**Locating the biaxial strain in the (0001) plane at which LaCl3 (P6_3/m) reaches the wanted band gap**

This search fixes the biaxial strain in the (0001) plane for which LaCl3 (P6_3/m) reaches a band gap of 4.56 eV, give or take 0.02 eV. Calculations: revPBE+D3(BJ), CP2K 2026.2. The only settings we can calculate are 0, +1.2, +2.4 and +3.6 %.

Starting point +1.2 %. Result: 4.51 eV. Below target, direction unknown. Second run at 0 %: 4.59 eV. No setting meets the target. The neighbouring settings 0 % and +1.2 % bracket 4.56 eV, yet both miss the tolerance. 0 % comes closest at 4.59 eV, and linear interpolation puts the target near +0.5 %.